**Screening crystals that contain sulfur for a target density**

Target density 4.0 g/cm³, tolerance 0.1 g/cm³, among 12 crystals that contain sulfur. Calculations one candidate at a time, SevenNet-l3i5+D3(BJ) in SevenNet.

The table gives the known mean atomic mass of each candidate.

\begin{tabular}{lrr}
\hline
candidate & structure & mean atomic mass (u) \\
\hline
GaInS2 & R3m & 62.2 \\
Mo2Se3S & P2\_1/m & 76.8 \\
ZrTiS4 & P-3m1 & 44.6 \\
Zn7HgSe2S6 & Cm & 63.0 \\
GaS & P6\_3mc & 50.9 \\
H3C4S2NO & P-1 & 13.2 \\
GaIn2Se2S & Cm & 81.6 \\
Ga3In3Se4S2 & Cm & 77.8 \\
Ga2SeS & P6\_3mc & 62.6 \\
Ag3PS4 & Pmn2\_1 & 60.4 \\
W3MoSe2S6 & Cm & 83.1 \\
CdS & P6\_3mc & 72.2 \\
\hline
\end{tabular}

The choice of candidate relies on earlier results for crystals that contain sulfur, in which a higher mean atomic mass mostly came with a higher density.

The first candidate, Zn7HgSe2S6, gives 5.0 g/cm³.

The result is too high. The next candidate is GaS, with a lower mean atomic mass of 50.9 u. It gives 4.0 g/cm³.

The target was 4.0 g/cm³, and this crystal meets it. Search stopped after two runs.